Our target is a mean nearest-neighbour distance of 2.722 Å, with a tolerance of 0.030 Å, somewhere among 15 crystals that contain molybdenum. We calculate the candidates one by one with MACE-MPA-0 in MACE.

The following table gives the known mean atomic mass of each candidate.

```
candidate     structure  mean atomic mass (u)
WMo2              P-3m1                   125
ZrW2MoN2           Amm2                    97
MoGe2            P6_222                    80
HfMo2N3           P-3m1                    69
ZrWMo2N4           P2/m                    65
MnMoN             I-4m2                    55
CrMo3N4           P-6m2                    49
Ti2Mo2CN3          P3m1                    43
Ca3HfMoO7          I4mm                    42
Mn3MoGe4             R3                    69
RuMoSi     half-Heusler                    75
MoC2             I4/mmm                    40
MoTe3O12          Im-3m                    42
Cr7Mo6             R-3m                    72
Nb3CrMoN5          P3m1                    50
```

Among crystals that contain molybdenum, a higher mean atomic mass has mostly gone with a larger mean nearest-neighbour distance in earlier results, and the search uses this to choose the next candidate. Our first calculation, for CrMo3N4, gives a mean nearest-neighbour distance of 2.120 Å. Since the value is too low, we pick ZrW2MoN2, whose mean atomic mass is higher at 97 u. The calculation gives 2.087 Å. The result for ZrW2MoN2 does not follow the rule of thumb and moves away from the target. We keep in mind that the mean atomic mass is not the only factor and go on. Since the value is too low, we pick WMo2, whose mean atomic mass is higher at 125 u. The calculation gives 2.703 Å. This is the crystal the search was looking for.